# Finding the share of Sr replaced by Ca that gives BaSrO2 (P-6m2) a chosen density

For BaSrO2 (P-6m2), the share of Sr replaced by Ca is sought at which the density comes to 5.440 g/cm³ (within 0.030 g/cm³). The runs use PBEsol in VASP 6.6.1. The accessible settings are limited to 0, 33.3, 66.7 and 100 %.

The first run, at 33.3 %, gives 5.665 g/cm³. Too high. With one run the direction is unknown, so a second run is made at 100 %. It gives 5.238 g/cm³.

The last two runs give a linear estimate of about 68 %. At 66.7 %, the nearest available setting, the result is 5.460 g/cm³. This lies within the tolerance of the target, so no further run is needed. Total: three runs.